For Si5Sn3 (P-43m), I searched for the share of Sn replaced by C that sets its volume per atom to 22.37 Å³, within 1.00 Å³, using r2SCAN in VASP 6.6.1. Only the following settings could be computed: 0, 33.3, 66.7 and 100 %.

The first calculation, at 0 %, comes out at 25.21 Å³. At the edge of the available range, the first setting gives a value above the target. The search is thus restricted to one side. Setting 66.7 % is tried next and yields 15.44 Å³. The linear estimate from the last two runs is about 19 %. The nearest setting I can use is 33.3 %, which gives 20.22 Å³. No available setting meets the target of 22.37 Å³ within the tolerance. It sits between the results for 0 % and 33.3 %, which are neighbours, and the nearer one is 33.3 % at 20.22 Å³. Interpolating linearly between the two puts the target at about 19 %.

The table below lists every run I have just described, in the order in which I carried them out.

| share replaced (%) | volume per atom (Å³) |
|---|---|
| 0 | 25.21 |
| 66.7 | 15.44 |
| 33.3 | 20.22 |